At which share of Zn replaced by Mg does the band gap of LiZnAs (half-Heusler) reach 1.67 eV, within 0.02 eV? I answer this with HSE06@PBE calculations in GPAW. The geometries come from a prior relaxation carried out with PBEsol. In this workflow I am limited to the settings 0, 25, 50, 75 and 100 %.

The first run, at 50 %, gives 1.81 eV. Since the result is too high and one point does not show the direction, I add a run at 0 %. It yields 1.54 eV.

A linear estimate from the last two runs puts the target near 24 %, so I run at 25 %, the closest setting available. It gives 1.66 eV. With that, the target is met and no further runs are needed.

For reference, here are all the runs from this workflow in the order in which they were carried out.

| share replaced (%) | band gap (eV) |
|---|---|
| 50 | 1.81 |
| 0 | 1.54 |
| 25 | 1.66 |